## Which of the crystals of space group C2 has the target band gap?

Among 12 crystals of space group C2, we want one whose band gap comes to 1.26 eV, within 0.06 eV. Calculations run one candidate at a time with PBEsol in VASP 6.6.1. The table below lists the mean atomic mass of each candidate, which is already known.

```
candidate,mean atomic mass (u)
Cd2Pb2Sb3P,129.43
MgZn2Cd3S6,57.05
Zn6Te2Se3S,76.37
Zn6Te5Se,92.44
MgZn2Cd3O6,49.02
LuYMg,96.06
Mg2Ag4GeSnSe8,81.45
TaNb3P4,72.95
TiSnO4,38.43
Ag5Sn,109.68
AlGa2As2P,57.87
MgHgAs2O7,44.25
```

For crystals of space group C2, earlier calculations suggest that the mean atomic mass and the band gap tend to move in opposite directions: a higher mean atomic mass mostly means a smaller band gap. That guides which candidate to try.

To start, we calculate Zn6Te2Se3S and get 1.11 eV.

Too low a value calls for a lower mean atomic mass. The candidate TaNb3P4, with 72.95 u, is calculated next and gives 0.00 eV.

This time the rule of thumb did not hold: TaNb3P4 took us further from the target. So the mean atomic mass is not all that matters here. The search goes on. Being too low, the result pointed to a lower mean atomic mass. TiSnO4 (38.43 u) was calculated next and gave 2.29 eV.

Following a straight line through the two latest results, we aim for a mean atomic mass of about 53.96 u. That points to MgZn2Cd3S6 (57.05 u), which gives 1.59 eV.

From a straight line through the last two results, the target lies at a mean atomic mass of about 65.83 u. The best match left is AlGa2As2P, with 57.87 u, and it gives 1.22 eV.

That fits the target of 1.26 eV, so this crystal is the answer.